## Matching a wanted shear modulus within crystals of space group P-6m2: a computational search

We search 12 crystals of space group P-6m2 for one with a shear modulus of 41.78 GPa (to within 3.00 GPa), calculating candidates one by one with PET-OMat-S in UPET.

The table below lists the mean nearest-neighbour distance for every candidate, taken from earlier calculations.

```
candidate    mean nearest-neighbour distance (Å)
Li2NbZnO4                                 1.9677
ZrNi6Si4                                  2.3225
LiCe2ZnIn2                                2.8864
Co3Pd                                     2.4889
CoAg2Sn2                                  2.6845
In3Ni6Cu2Ag                               2.5428
RbAl6Au4                                  2.7407
ZrHfInC                                   2.5053
CaLiGa                                    2.9355
Na6GeTe                                   2.9916
Li2Y2MgSn                                 2.9628
ZrMn6Al3As3                               2.5592
```

In earlier results for crystals of space group P-6m2, candidates with a larger mean nearest-neighbour distance were mostly those with a lower shear modulus. This informs which one we try next. Starting with ZrHfInC, we obtain a shear modulus of 78.64 GPa. The result is above the target. Next is LiCe2ZnIn2, with a larger mean nearest-neighbour distance of 2.8864 Å, giving 29.02 GPa. The last two results point, on a straight line, to a mean nearest-neighbour distance of about 2.7884 Å. The nearest remaining crystal is RbAl6Au4, with 2.7407 Å, giving 33.58 GPa. Since the value falls short, we try CoAg2Sn2, whose mean nearest-neighbour distance is smaller at 2.6845 Å. It gives 38.79 GPa. This crystal fits the search, and no further candidates need to be checked.